The task is to find, among 9 crystals of space group Im-3m that contain nickel, a crystal whose elastic constant C44 is 118.7 GPa within 4.0 GPa. We use PET-OMat-S in UPET 0.3.1 and calculate one candidate after the other. For each candidate, the volume per atom is known from earlier calculations, as shown in the table.

\begin{tabular}{lr}
\hline
candidate & volume per atom (Å³) \\
\hline
GaNi4Ge3 & 12.853 \\
Zn4Ni & 17.016 \\
Al3Ni4Pt & 12.404 \\
NiAu4 & 19.450 \\
Fe4Co3Ni & 11.475 \\
Ti4Co3Ni & 13.290 \\
InNi4Ge3 & 13.770 \\
Al4Ni3Rh & 12.502 \\
MnNi4Ge3 & 12.548 \\
\hline
\end{tabular}

Among crystals of space group Im-3m that contain nickel, earlier results show the elastic constant C44 mostly falling as the volume per atom rises: a larger volume per atom usually means a lower elastic constant C44. This guides the search. Our first run is for InNi4Ge3, which gives 15.1 GPa. That is too low, so the next candidate should have a smaller volume per atom: Fe4Co3Ni, with 11.475 Å³. It gives 117.3 GPa. The result is within the tolerance, and this crystal is the one the search was after.